We used SevenNet with SevenNet-0 to work out which pressure gave ScGa2InO6 (P3m1) a density of 5.622 g/cm³, allowing 0.010 g/cm³ either way. Only the settings 0, 2, 4 and 6 GPa are admissible for the calculations.

At 0 GPa, the starting point, the calculation gave 5.487 g/cm³. At this point the value was too low. We knew that pressure raises the density, so we moved to 4 GPa, which gave 5.616 g/cm³. That landed within the tolerance, which ended the search.